The search covers 15 crystals that contain hafnium. The goal is a longitudinal speed of sound within 0.10 km/s of 7.27 km/s, computed with SevenNet-l3i5 in SevenNet for one candidate after another. Each candidate's volume per atom is already available from earlier calculations, as shown here.

| candidate | volume per atom (Å³) |
|---|---|
| Hf3C2N (I4/mmm) | 12.3 |
| HfV3N4 (P4/mmm) | 9.6 |
| HfCo2SiGe (Cmcm) | 13.9 |
| Hf3InN4 (Pm-3m) | 12.1 |
| NaLaHf2O6 (P4/mmm) | 13.8 |
| Hf4Ti4C5 (C2/m) | 14.0 |
| ZrHf3O8 (P1) | 11.8 |
| HfGeSn2O8 (P2/m) | 11.9 |
| Hf6Co3NiSi6 (Cm) | 15.2 |
| Zr2Hf4C3N3 (Pm) | 12.3 |
| HfCoNiSi2 (I-4m2) | 13.5 |
| HfAl4C4 (P-3m1) | 11.8 |
| HfTiPb2O6 (Amm2) | 13.9 |
| HfNiO3 (R3c) | 11.4 |
| HfSi5N8 (Pm) | 11.7 |

Among crystals that contain hafnium, a larger volume per atom has mostly gone with a lower longitudinal speed of sound in earlier results, and the search uses this. The first calculation, for Zr2Hf4C3N3, gives a longitudinal speed of sound of 6.21 km/s. The last result is below the target, so HfNiO3 follows, whose volume per atom of 11.4 Å³ is smaller. It yields 5.71 km/s. The rule of thumb fails for HfNiO3, whose result is further from the target. Since the volume per atom does not tell the whole story, the search continues. To raise the value, the next choice has a smaller volume per atom: HfV3N4, with 9.6 Å³, giving 7.33 km/s. With this result, the crystal fits the target of 7.27 km/s, and no further candidates are needed. The search took three runs.